Which of the 15 crystals that contain hafnium has a mean nearest-neighbour distance of 3.03 Å, within 0.03 Å? We calculate the mean nearest-neighbour distance of one candidate after another with PBE in GPAW. For each candidate, the mean atomic mass is known in advance, as the following table shows.

```
candidate           mean atomic mass (u)
ZrHf3N4 (Pm-3m)                    85.34
HfCrFe2 (P4/mmm)                   85.54
HfWTe8 (P422)                     138.31
HfMnF6 (Fm-3m)                     43.43
HfMoN2 (P4/mmm)                    75.61
Hf2GeN4 (Imma)                     69.38
ZrHf3O8 (P-4m2)                    62.89
Hf2Ag (I4/mmm)                    154.95
ZrHfTi2O8 (I-4)                    41.12
HfMnFe4O8 (F-43m)                  41.77
Sr2ZrHfO6 (P4/mmm)                 54.09
HfSi (Pnma)                       103.29
HfTiO4 (R-3m)                      48.39
Hf2PN (R-3m)                      100.49
Ba2HfMnO6 (P4/mmm)                 60.41
```

Among crystals that contain hafnium, a higher mean atomic mass has mostly gone together with a larger mean nearest-neighbour distance in earlier results. This trend, which we apply only within crystals that contain hafnium, guides our choice. For the first candidate, HfSi, the calculation gives 2.59 Å. As this falls short, the next choice is Hf2Ag, whose mean atomic mass of 154.95 u is higher, and its result is 3.02 Å. This is the crystal we were looking for, so the search ends here after two runs.